Sought is a crystal among 9 crystals that contain zirconium whose band gap is 3.458 eV (within 0.090 eV). Candidates are calculated one after the other with G0W0@LDA, using ABINIT 10.8.3. The crystal structures had been relaxed with LDA before these calculations.

The mean atomic mass is already known for each candidate and is listed below.

```json
[
  {"candidate": "ZrGeO4", "structure": "P-4m2", "mean atomic mass (u)": 37.98},
  {"candidate": "ZrTiO4", "structure": "P-4m2", "mean atomic mass (u)": 33.85},
  {"candidate": "ZrSiO4", "structure": "Cmmm", "mean atomic mass (u)": 30.55},
  {"candidate": "ZrTiO4", "structure": "Cmmm", "mean atomic mass (u)": 33.85},
  {"candidate": "ZrO2", "structure": "P4_2/nmc", "mean atomic mass (u)": 41.07},
  {"candidate": "BaZrO3", "structure": "cubic perovskite", "mean atomic mass (u)": 55.31},
  {"candidate": "ZrO2", "structure": "fluorite", "mean atomic mass (u)": 41.07},
  {"candidate": "SrZrO3", "structure": "cubic perovskite", "mean atomic mass (u)": 45.37},
  {"candidate": "ZrHfO4", "structure": "P-4m2", "mean atomic mass (u)": 55.62}
]
```

For crystals that contain zirconium, earlier results indicate that the band gap is mostly larger when the mean atomic mass is higher. This trend was applied when selecting candidates. ZrHfO4 is calculated first, and its band gap comes out as 6.109 eV. With the result above the target, ZrTiO4 (P-4m2) is calculated next, as its mean atomic mass of 33.85 u is lower. This yields 4.005 eV. The value lies above the target, and a candidate with a lower mean atomic mass is taken: ZrSiO4 (30.55 u), which gives 3.449 eV. Since the result lies within the tolerance of the target, the search among the crystals is ended here, after three runs.